We searched 10 carbon-doped crystals for one with a gap between filled and empty levels of 1.33 eV, within 0.10 eV. Each candidate was calculated in turn with HSE06 in the unnamed code. We list below the change in volume per atom of each candidate. The values come from earlier calculations.

| candidate | crystal structure | defect | change in volume (%) |
|---|---|---|---|
| CaPdBN | P4/nmm | C-doped, cell of 32 atoms | 0.37 |
| SiO2 | P4_2/mnm | C-doped, cell of 48 atoms | 1.44 |
| CuSbS2 | Pnma | C-doped, cell of 32 atoms | -1.67 |
| Bi2SeO2 | I4/mmm | C-doped, cell of 25 atoms | 6.50 |
| ZnTe | zinc blende | C-doped, cell of 32 atoms | -1.83 |
| PbTiO3 | P4mm | C-doped, cell of 30 atoms | 0.77 |
| Hg2SiGeP4 | I-4 | C-doped, cell of 40 atoms | -2.38 |
| ZrSiO4 | I4_1/amd | C-doped, cell of 36 atoms | 1.32 |
| ZnAlNO | Pca2_1 | C-doped, cell of 32 atoms | 1.14 |
| GaCuSe2 | I-42d | C-doped, cell of 40 atoms | -3.06 |

Among carbon-doped crystals, a larger change in volume per atom mostly goes with a larger gap between filled and empty levels, according to earlier results. This trend guided the search. The first candidate is C-doped CuSbS2. Its gap between filled and empty levels is 0.00 eV. To raise the result, we chose C-doped PbTiO3, whose change in volume per atom is larger (0.77 %). This gives 1.39 eV. This crystal meets the target of 1.33 eV, and the search ends.